To find which of 15 crystals of space group I-4 reaches a band gap of 7.46 eV within 0.20 eV, we ran r2SCAN calculations in the unnamed plane-wave code, one candidate at a time.

Values of mean nearest-neighbour distance for all candidates were available from earlier calculations:

```json
[
  {"candidate": "AlGaAg2Te4", "mean nearest-neighbour distance (Å)": 2.6757},
  {"candidate": "BeCu2GeSe4", "mean nearest-neighbour distance (Å)": 2.3041},
  {"candidate": "Ga2CuAgSe4", "mean nearest-neighbour distance (Å)": 2.4508},
  {"candidate": "LiSiBO4", "mean nearest-neighbour distance (Å)": 1.5705},
  {"candidate": "AlGaS5", "mean nearest-neighbour distance (Å)": 2.3051},
  {"candidate": "InCu2BS4", "mean nearest-neighbour distance (Å)": 2.1070},
  {"candidate": "Al4GaAs5", "mean nearest-neighbour distance (Å)": 2.4570},
  {"candidate": "CsP4F13", "mean nearest-neighbour distance (Å)": 1.7265},
  {"candidate": "ZnSnPbSe4", "mean nearest-neighbour distance (Å)": 2.5655},
  {"candidate": "YV2AlO8", "mean nearest-neighbour distance (Å)": 1.7936},
  {"candidate": "Tl2CuAgTe4", "mean nearest-neighbour distance (Å)": 2.6848},
  {"candidate": "MgZnGe2As4", "mean nearest-neighbour distance (Å)": 2.4613},
  {"candidate": "Mg2SiGeP4", "mean nearest-neighbour distance (Å)": 2.3348},
  {"candidate": "AlGaCu2Te4", "mean nearest-neighbour distance (Å)": 2.5926},
  {"candidate": "AgGeBO4", "mean nearest-neighbour distance (Å)": 1.6408}
]
```

Among crystals of space group I-4, a larger mean nearest-neighbour distance had mostly gone with a smaller band gap in earlier results, and we chose candidates accordingly.

First calculated was Mg2SiGeP4, with a band gap of 1.73 eV. This was too low, so a crystal with a smaller mean nearest-neighbour distance came next: AgGeBO4, whose mean nearest-neighbour distance is 1.6408 Å. It gave 2.27 eV. The value was below the target. We moved to a smaller mean nearest-neighbour distance and took LiSiBO4 (1.5705 Å), which gave 7.40 eV. This crystal met 7.46 eV, which ended the search after three runs.